**In-plane stress of BAs (zinc blende) tuned by biaxial strain in the (111) plane**

Task: find the biaxial strain in the (111) plane at which the in-plane stress of BAs (zinc blende) reached 2.48 GPa, within 0.50 GPa. Calculations were run with PET-OMat-S in UPET. We could run the calculations at -1.6, -0.8, +0.8 and +1.6 %, and at no other settings.

A first calculation at +1.6 % gave 4.96 GPa. Since the value was too high and more stretching needs more tensile stress, the setting was moved to -0.8 %. That run gave -2.86 GPa. Fitting a straight line to the last two runs gave about +0.84 %. The closest setting on hand, +0.8 %, was run next and gave 2.54 GPa. The search ended here, since the result was inside the tolerance. Total: three runs.

All runs described above are listed below in the order they were made.

```
strain (%)  in-plane stress (GPa)
1.6                          4.96
-0.8                        -2.86
0.8                          2.54
```